Searching among crystals that contain cadmium for a given longitudinal speed of sound

One at a time, 13 crystals that contain cadmium are calculated with r2SCAN in VASP until one has a longitudinal speed of sound of 8.5 km/s, within 0.1 km/s. Earlier calculations give the volume per atom of each candidate:

```
candidate       structure  volume per atom (Å³)
Cd2Si2SbAs3            C2                  25.5
CdTe               P3_121                  31.5
Cd5HgSe6             P31m                  29.1
MgCdO2             P4/mmm                  11.6
MgAl4CdO8           F-43m                  10.0
HgCdSe2             P-4m2                  29.3
CdSnAs2              R-3m                  22.8
MgCd3O4             Pm-3m                  12.5
Cd3SeS2             P-3m1                  21.2
MgCd                 R-3m                  21.7
Cd4TeSe3             Pmm2                  30.4
Al2GaCd3As3Se3         Cm                  25.4
MgCd2Te3            I-4m2                  34.7
```

Among crystals that contain cadmium, a larger volume per atom mostly goes with lower values of longitudinal speed of sound, according to earlier results. The search uses this.

1. The first result, for Cd2Si2SbAs3, is 4.5 km/s.
2. That is too low, so a crystal with a smaller volume per atom comes next: MgCdO2, with 11.6 Å³. It gives 6.5 km/s.
3. The value is too low, so MgAl4CdO8 is tried next for its smaller volume per atom of 10.0 Å³. It gives 8.5 km/s.

That meets the target of 8.5 km/s, and the search stops after three runs.